Picking a crystal by its formation energy from crystals of space group P4/mbm that contain oxygen

I look among 8 crystals of space group P4/mbm that contain oxygen for one with a formation energy of −1.904 eV/atom, within 0.060 eV/atom. Each candidate is calculated separately with PBEsol in GPAW 26.7.0.

From earlier calculations I already know the volume per atom of every candidate:

```
candidate  volume per atom (Å³)
SrRuO3                     11.9
Sr2MgWO6                   12.6
Sr2ZrHfO6                  13.6
Sr2ZrTiO6                  12.7
SrSnO3                     13.2
SrHfO3                     13.6
NaSbO3                     11.6
AgNbO3                     11.9
```

Among crystals of space group P4/mbm that contain oxygen, earlier results show that a larger volume per atom mostly comes with a lower formation energy. So I use the volume per atom to decide which candidate to try. My first calculation is for Sr2ZrTiO6, which gives −3.301 eV/atom. Since the value is too low, I move to NaSbO3, whose volume per atom is smaller at 11.6 Å³. The result is −1.599 eV/atom. The result is above the target. I therefore choose SrRuO3, with a larger volume per atom of 11.9 Å³, and get −1.867 eV/atom. This is the crystal I was after, which ends the search.